### Finding the pressure that gives BeAl (WC type) a chosen lattice parameter a

The question: at which pressure does the lattice parameter a of BeAl (WC type) reach 2.6555 Å, within 0.0030 Å? Calculations with LDA in GPAW answer it. Only the settings 0, 2, 4, 6 and 8 GPa are open to us.

The starting point is 0 GPa. There the value is 2.6923 Å.

So far the value is too high. We know that pressure usually shortens the lattice parameters. The search therefore moves to 4 GPa. The result is 2.6561 Å. The target was 2.6555 Å. This result lies within the tolerance, so we stop after two runs.